To find a density of states near the Fermi level of 0.355 states/eV per atom within 0.020 states/eV per atom among 12 films that contain zirconium, the candidates are calculated one by one with PBEsol in the unnamed plane-wave code.

The table below lists the mean nearest-neighbour distance of every candidate, taken from earlier calculations.

```
candidate         crystal structure                     film  mean nearest-neighbour distance (Å)
Zr2Hf13Si10(101)                  –   8 Å, Zr at the surface                                2.596
ZrTiN2(110)                  P4/mmm                    8.8 Å                                2.099
ZrN(10-10)                NiAs type                    5.5 Å                                2.188
ZrO(10-10)                    P-62m                   16.7 Å                                2.170
ZrTiSi2(010)                 Pmc2_1                   15.4 Å                                2.512
ZrHf2MoPb2(001)                Immm                   22.7 Å                                2.916
ZrTiSi4(110)                   F222                    8.5 Å                                2.535
ZrV2CN2(11-20)                 P3m1                    7.6 Å                                1.958
ZrS(10-10)                NiAs type                    8.7 Å                                2.542
ZrTi5N6(100)                   C2/m                    6.4 Å                                2.079
ZrHf3Ta2Si4(100)                  –  14 Å, Zr at the surface                                2.565
Zr4S3N(10-10)                     –   12 Å, N at the surface                                2.468
```

Earlier results for films that contain zirconium show that those with a larger mean nearest-neighbour distance mostly have a higher density of states near the Fermi level. This guides the choice of candidates. First, ZrTiSi2(010) is calculated, giving a density of states near the Fermi level of 0.628 states/eV per atom. Too high a value calls for a smaller mean nearest-neighbour distance, so ZrTi5N6(100) (2.079 Å) follows. It gives 0.367 states/eV per atom. ZrTi5N6(100) meets the target with 0.367 states/eV per atom, after two runs.